The task is to pick, from 12 crystals of three elements, a crystal whose elastic constant C11 is 155.10 GPa, give or take 10.00 GPa. Each candidate is calculated in turn with MACE-MPA-0, using MACE. Here are the candidates together with their volumes per atom, taken from earlier calculations.

```
candidate     structure  volume per atom (Å³)
MnFe2Co9         P4/mmm                 11.26
TiNi2O4          spinel                 10.71
SrHfZn2          P4/mmm                 22.84
Zn3Ga2O6            R3m                 11.60
Al7Co4Cu3          P3m1                 13.01
HfFeB             P-62m                 11.76
Ta4BrN             P4mm                 16.77
TaCo6Ge6         P6/mmm                 13.00
Hf2W3N5          I4/mmm                 11.14
LiTbPb     half-Heusler                 24.62
SiGeO4          P-42_1m                  8.86
MgAl2Ga           I-4m2                 17.86
```

When we choose among the candidates, a pattern from earlier results helps. In crystals of three elements, those with a larger volume per atom mostly have a lower elastic constant C11. The first candidate is Zn3Ga2O6. Its elastic constant C11 comes out as 213.11 GPa. The result is above the target. Moving to a larger volume per atom leads to Al7Co4Cu3, whose volume per atom is 13.01 Å³. The calculation gives 179.90 GPa. Since the value exceeds the target, the next candidate should have a larger volume per atom. The calculation for MgAl2Ga, whose volume per atom is 17.86 Å³, gives 82.08 GPa. Since the value is too low, a crystal with a smaller volume per atom is chosen next. This is Ta4BrN, with 16.77 Å³, and it gives 153.21 GPa. We can stop here: this crystal meets the target of 155.10 GPa.